For AlBAs2 (R3m), the density is to reach 4.391 g/cm³, within 0.008 g/cm³. The biaxial strain in the (0001) plane needed for this is found with PBEsol calculations in Quantum ESPRESSO. The available runs are limited to -2.25, -1.5, -0.75 and 0 %.

At 0 %, the first run gives 4.287 g/cm³. So far the value is too low. It is known that stretching a crystal usually lowers its density. The search therefore moves to -0.75 %, which gives 4.340 g/cm³. A straight line through the last two points crosses the target at about -1.47 %. The run at -1.5 %, the nearest setting, gives 4.393 g/cm³. This lies close enough to the target of 4.391 g/cm³. The search stops after three runs.